### Searching among crystals of space group Pm that contain sulfur for a chosen density

Which of 15 crystals of space group Pm that contain sulfur has a density of 3.91 g/cm³, within 0.20 g/cm³? To answer this, the density of one candidate after another is calculated with PET-OMAD-S+D3(BJ) in UPET.

The following table lists the candidates together with their known mean atomic mass.

```
candidate,mean atomic mass (u)
Bi4SeS5,108
W4SeS7,87
Mo4Se5S3,73
WMoTeSe2S,100
ZrHf3Pb4S12,92
Mg3Zn2Cd3S8,50
Bi4Sb4Te6SeS5,116
Mg3Zn4CdS8,44
ZnCd3Se2S2,78
WMo3Se4S4,76
Mo4Te5S3,93
Mo4SeS7,57
Bi4Sb4Te6Se3S3,121
ZnCdSeS,72
Mg3Zn5S8,41
```

In earlier results for crystals of space group Pm that contain sulfur, candidates with a higher mean atomic mass have mostly had a higher density. This is used here to narrow the choice. The first calculation, for WMoTeSe2S, yields a density of 8.53 g/cm³. As the result exceeds the target, we turn to a crystal with a lower mean atomic mass, namely Mg3Zn5S8 (41 u), which yields 3.43 g/cm³. The result lies below the target, so the next choice is Mg3Zn4CdS8, with a higher mean atomic mass of 44 u. This gives 3.56 g/cm³. Since the last result is too low, Mg3Zn2Cd3S8 is chosen next for its higher mean atomic mass of 50 u. The calculation gives 3.80 g/cm³. This crystal meets the requirement, and the search is complete after four runs.